We want to find the pressure at which LaC2 (I4/mmm) has a maximum zone-centre phonon frequency without LO shift of 1659 cm⁻¹, with a tolerance of 1 cm⁻¹. To do this, we run PBEsol calculations in VASP at several settings. The available settings are 0, 2.5, 5, 7.5 and 10 GPa. Any answer therefore has to be one of these values.

We begin at 0 GPa and obtain 1653 cm⁻¹.

We started at the edge of the range of settings. That result was too low, which left only the settings on one side as candidates. Of these, 5 GPa came next, with a result of 1665 cm⁻¹.

Drawing a straight line through the last two results, we expect the target near 2.5 GPa. We take the closest setting we can, 2.5 GPa, and get 1659 cm⁻¹.

This meets the target within the tolerance, and the search stops here. All together, three runs were made.

For reference, all of these runs are collected in the following table, in the order they were carried out.

| pressure (GPa) | max. phonon at Γ, no LO shift (cm⁻¹) |
|---|---|
| 0 | 1653 |
| 5 | 1665 |
| 2.5 | 1659 |